The volume per atom of Zr2SiGe (Pmmm) should come to 17.545 Å³, within 0.100 Å³. The question is which share of Zr replaced by Ta achieves this, and PET-OMAD-S calculations in UPET settle it. Runs were possible at a fixed set of values, namely 0, 25, 50, 75 and 100 %.

The search begins at 75 %, which gives 16.461 Å³.

So far the value is too low. To learn which way to move, we also run at 50 %. That gives 17.037 Å³.

A linear estimate from the last two runs puts the target near 28 %. We run at 25 %, the nearest setting. The result is 17.544 Å³.

This result is close enough to the target of 17.545 Å³. The search is over after three runs.